For Si2PbC3 (P3m1), the maximum zone-centre phonon frequency without LO shift is to be brought to 849.2 cm⁻¹, within 2.0 cm⁻¹, by choice of pressure. Each run is a calculation with PET-OMat-S in UPET. Only the following settings are available for calculation: 0, 1.5, 3 and 6 GPa.

At 6 GPa, the first run yields 887.0 cm⁻¹. The first run used a setting at one end of the range, and its value was too high. Only settings on one side remain, so the next run uses 3 GPa. It gives 868.7 cm⁻¹. From the last two runs, a straight line puts the target near -0.2 GPa. Taking the closest setting, 0 GPa, gives 848.8 cm⁻¹. This meets the target 849.2 cm⁻¹ within the tolerance. The search ends, having taken three runs.